For Y2Ga8Co (P4/mmm), runs with LDA in the unnamed plane-wave code search for the biaxial strain in the (110) plane that brings the density to 6.900 g/cm³, within 0.010 g/cm³. Runs are possible only at 0, +0.8, +1.6 and +2.4 %.

A first calculation at 0 % returns 7.144 g/cm³. So far the result is too high. Because stretching a crystal usually lowers its density, the search turns to +0.8 %. The run there gives 7.065 g/cm³. Drawing a straight line through the last two points puts the target near +2.47 %, so +2.4 % comes next and gives 6.904 g/cm³. The target of 6.900 g/cm³ is met within the tolerance, and the search is complete after three runs.